Using PBE in SIESTA, we searched for the share of As replaced by P at which Ga2SbAs (P3m1) has a density of 4.720 g/cm³, within 0.020 g/cm³. Only 0, 33.3, 66.7 and 100 % are available as settings for the runs.

The run at 66.7 % gives 4.847 g/cm³. The value is too high, and one run does not show which way to go. A run at 0 % gives 5.091 g/cm³.

Since the result moved away from the target, we tried 100 % instead. It gives 4.713 g/cm³. This lies within the tolerance, which ends the search after three runs.